### CdGeP2 (I-42d): setting the in-plane stress by biaxial strain in the (001) plane

The task: find the biaxial strain in the (001) plane at which the in-plane stress of CdGeP2 (I-42d) comes to 0.5 GPa, within 0.1 GPa. The runs use HSE06 in the unnamed plane-wave code. The choice of settings is fixed. Calculations can be done at -1, -0.5, +0.5 and +1 %, and at no other values.

The first run, at -0.5 %, gives -0.5 GPa.

We know that more stretching needs more tensile stress. The current value is too low. This points to +1 % as the next setting. The result is 1.0 GPa.

Draw a straight line through the last two results. It hits the target at about +0.50 %. We run the nearest setting, +0.5 %, and get 0.5 GPa.

That is close enough to 0.5 GPa. The search stops after three runs.